### Setting the volume per atom of GaNi2Ru (Heusler) through the pressure

The target is a volume per atom of 12.10 Å³ for GaNi2Ru (Heusler), with a tolerance of 0.03 Å³. The pressure is varied between runs, each calculated with PBE in VASP 6.6.1. At settings other than 0, 4, 8 and 12 GPa, no runs could be done.

Starting at 0 GPa, one obtains 12.56 Å³. The current result is too high, and pressure lowers the volume per atom. This fixes the side on which the next setting is chosen. At 4 GPa the calculation gives 12.31 Å³. A linear estimate from the last two results places the target near 7.4 GPa. The run is made at 8 GPa, the closest available setting, and yields 12.09 Å³. This result is close enough to the target of 12.10 Å³, so the search stops here, after three runs in total.